The question here is which of 8 crystals of space group I-42m has a lattice parameter a of 5.83 Å, within 0.03 Å. The lattice parameter a is calculated with SG4 in VASP 6.6.1, one candidate at a time.

The table below gives the mean atomic mass of every candidate, which is known beforehand.

| candidate | mean atomic mass (u) |
|---|---|
| Zn2GaAgTe4 | 102.3 |
| In4GeSb2Te | 112.9 |
| Cu2ZnSnSe4 | 78.4 |
| In4GeBi2Te | 134.7 |
| GaAgHg2Te4 | 136.1 |
| Cu2HgSnSe4 | 95.3 |
| Ag2HgSnSe4 | 106.4 |
| ZnCu2GeSe4 | 72.6 |

Among crystals of space group I-42m, a higher mean atomic mass has mostly gone with a larger lattice parameter a in earlier results. We use this to pick the next candidate.

The first candidate is ZnCu2GeSe4, whose lattice parameter a comes out at 5.56 Å. Too low. Moving to a higher mean atomic mass, the search takes Cu2HgSnSe4, at 95.3 u, which returns 5.82 Å. That matches the target of 5.83 Å, so this crystal is the one sought.